# Setting the mean nearest-neighbour distance of VWSe2S2 (single layer) through the strain along the line at right angles to a shortest lattice vector under uniaxial stress

This section finds the strain along the line at right angles to a shortest lattice vector under uniaxial stress that gives VWSe2S2 (single layer) a mean nearest-neighbour distance of 2.390 Å. The tolerance is 0.001 Å. PBEsol calculations in the unnamed code are used. Calculations can be done at 0, +1, +2 and +4 % only.

The first run, at +2 %, gives 2.398 Å. The value so far is too high. Since stretching a crystal usually moves its atoms apart, the next setting is 0 %. It gives 2.390 Å. The target is met within the tolerance, and the search is complete.